The aim was to find which of 11 zinc vacancies has a defect formation energy of 4.67 eV to within 0.10 eV. Candidates were calculated one after another with MACE at the MACE-MPA-0 level. For each candidate, the outward shift of the neighbours obtained in earlier calculations is summarized in the table below.

```
candidate	crystal structure	defect	mean outward shift of neighbours (Å)
Mg2Zn3O5	Imm2	Zn vacancy (site 1 of 2), cell of 29 atoms	0.22
HfZn2	cubic Laves	Zn vacancy, cell of 23 atoms	-0.10
ScZnInO4	R3m	Zn vacancy, cell of 27 atoms	0.21
MgZn3S4	P3m1	Zn vacancy (site 1 of 3), cell of 31 atoms	0.03
CaMgZnO3	P3m1	Zn vacancy, cell of 23 atoms	0.29
MgZnS2	P-4m2	Zn vacancy, +1.5% biaxial strain in the (001) plane, cell of 31 atoms	0.03
ZnCdSeS	P3m1	Zn vacancy, −1.5% biaxial strain in the (0001) plane, cell of 35 atoms	-0.06
Zn3Cd3SeS5	P3m1	Zn vacancy (site 1 of 3), cell of 35 atoms	0.09
TiZn	CsCl type	Zn vacancy, cell of 31 atoms	-0.11
Sc2ZnSiO6	P2_1/c	Zn vacancy, cell of 39 atoms	0.07
Zn4Cd3HgSe8	R3m	Zn vacancy (site 2 of 2), cell of 31 atoms	-0.07
```

Candidates were selected with the help of earlier results for zinc vacancies, which show that a larger outward shift of the neighbours mostly coincides with a higher defect formation energy.

1. The calculation for the Zn vacancy in Zn3Cd3SeS5, chosen as the first candidate, yielded 3.24 eV.
2. As the value was too low, the Zn vacancy in CaMgZnO3 was taken next because of its larger outward shift of the neighbours of 0.29 Å. A value of 4.63 eV was obtained.

Agreement within the tolerance was thereby obtained, and the search among the crystals was ended after two runs.